GaAlN2 (P3m1): band gap as controlled by biaxial strain in the (0001) plane

Target: a band gap of 2.858 eV ± 0.010 eV for GaAlN2 (P3m1). The setting varied is biaxial strain in the (0001) plane, and each run is a PBEsol calculation in VASP 6.6.1. The available settings are limited to -2.4, -1.2, 0, +1.2 and +2.4 %.

A first calculation at 0 % returns 2.839 eV.

The result is under the target, but one run alone gives no direction. At −1.2 %, the value is 2.889 eV. The search ends without a match. The target of 2.858 eV lies between the results for −1.2 % and 0 %, which are neighbours among the available settings, yet both are outside the tolerance. 0 % comes closest with 2.839 eV. Interpolating linearly gives roughly −0.5 %.